Among 13 crystals that contain oxygen, we seek one whose Young's modulus equals 56.7 GPa within 10.0 GPa. The Young's modulus is computed with r2SCAN in the unnamed code, for a single candidate per run.

The following table gives, for each candidate, the formation energy as found in earlier calculations.

| candidate | structure | formation energy (eV/atom) |
|---|---|---|
| BaSiO3 | cubic perovskite | -2.722 |
| LaWO4 | Cmmm | -2.685 |
| SnO2 | fluorite | -1.589 |
| CdSbO3 | R3 | -1.344 |
| BaTiO3 | cubic perovskite | -3.404 |
| Y2CuO4 | I4/mmm | -2.958 |
| GdSiO | R-3m | -2.294 |
| Zn2CdO3 | Cmc2_1 | -1.482 |
| ScWO4 | Cmmm | -2.848 |
| CdBiO3 | R3 | -1.150 |
| CeO2 | fluorite | -3.717 |
| LuWO4 | Cmmm | -2.820 |
| ZnCd5O6 | P31m | -1.248 |

Among crystals that contain oxygen, a higher formation energy mostly goes with a lower Young's modulus, as earlier results show. We use this to choose which candidate to calculate. The first candidate is LuWO4. Its Young's modulus comes out as 222.4 GPa. Since we are above the target, we move to a higher formation energy. ZnCd5O6, at -1.248 eV/atom, gives 54.3 GPa. Hence this crystal is the one we set out to find, and the search ends.